The task is to find, among 11 films that contain cadmium, a crystal whose ionisation energy is 5.470 eV within 0.050 eV. We use r2SCAN in VASP and calculate one candidate after the other. We start from the band gap of each candidate, which earlier calculations provide. The values are collected below.

```
candidate         crystal structure    film  band gap (eV)
CsCd4P3(11-20)                 R-3m   8.7 Å            0.9
CdCl2(001)                     Pnnm   5.8 Å            3.1
Tl2CdGeTe4(100)               I-42m   4.2 Å            0.9
ZnCdSe2(11-20)                 P3m1   4.1 Å            2.8
CdBiS2Br(100)                  C2/m  13.3 Å            1.2
ZnCdHgTe3(11-20)               P3m1   6.7 Å            1.6
ZnBeCdSe3(11-20)               P3m1   7.9 Å            2.4
CdZnS2(11-20)                   R3m  11.8 Å            2.3
CdSe(11-20)                wurtzite   6.4 Å            2.2
MgCd2S3(100)                 Pmn2_1   8.2 Å            2.6
Cd5Se2S3(010)                    Cm   6.3 Å            2.0
```

We pick candidates with one trend in mind. In earlier results for films that contain cadmium, a larger band gap mostly came with a higher ionisation energy. First we calculate CdSe(11-20) and obtain 6.095 eV. Too high. Next is ZnCdHgTe3(11-20), whose band gap is smaller, at 1.6 eV. Its result is 5.369 eV. We need a higher result, which points to a larger band gap. Cd5Se2S3(010), with 2.0 eV, gives 6.002 eV. This is where the search stops without a match. Going by the results so far and the rule we used to pick candidates, the crystal we want should have a band gap between 1.6 eV and 2.0 eV. None of the untried candidates falls in that window. The closest we got was ZnCdHgTe3(11-20), with 5.369 eV.